We have 12 crystals that contain tin, and we want the one whose maximum zone-centre phonon frequency without LO shift comes to 784.0 cm⁻¹, give or take 8.0 cm⁻¹. Each candidate gets its own rigid-ion Morse calculation in LAMMPS. We don't have to calculate the mean atomic mass. It is already known for all candidates:

```
candidate	structure	mean atomic mass (u)
SrCaZrSnO6	P4/mmm	43.4
Sr7CaSn8O24	Pm-3m	49.7
TiSi2SnO8	Immm	29.2
Sr2TiSnO6	Fm-3m	43.8
Ge2SnO6	C2/c	40.0
Ba3Zr2SnO9	Cmmm	57.1
ZnSi2SnO7	C2	32.0
BaFe2SnO6	P4/mmm	46.4
MgZnSn2O6	Pmc2_1	42.3
BaCaSn2O6	Pmm2	51.1
Si2GeSnO8	Cmm2	31.3
Mg2SnO4	P-3m1	33.0
```

For crystals that contain tin, earlier results suggest that a higher mean atomic mass mostly goes with a lower maximum zone-centre phonon frequency without LO shift. That tells us which candidate to try. The first candidate is Mg2SnO4, which gives 807.6 cm⁻¹. The result exceeds the target, so a higher mean atomic mass is needed. MgZnSn2O6 has 42.3 u and gives 785.4 cm⁻¹. That settles it: this is the crystal we were looking for, found after two runs.